This brief records a search for the thickness of a film with (010) faces that brings the density of states near the Fermi level of NaY2ScS4 (C2/m) to 0.44 states/eV per atom, to within 0.01 states/eV per atom, using PBE as implemented in the unnamed plane-wave code. The admissible settings are limited to 3.9, 5.8, 7.7 and 9.7 Å.

The first run, at 5.8 Å, gives 0.51 states/eV per atom. This is too high. As a single run does not show which direction to take, a second run is made at 7.7 Å. It gives 0.46 states/eV per atom. Moving further in the same direction, the next run is made at 9.7 Å, with the result 0.44 states/eV per atom. The value is sufficiently close to the target of 0.44 states/eV per atom, and the search is complete after three runs.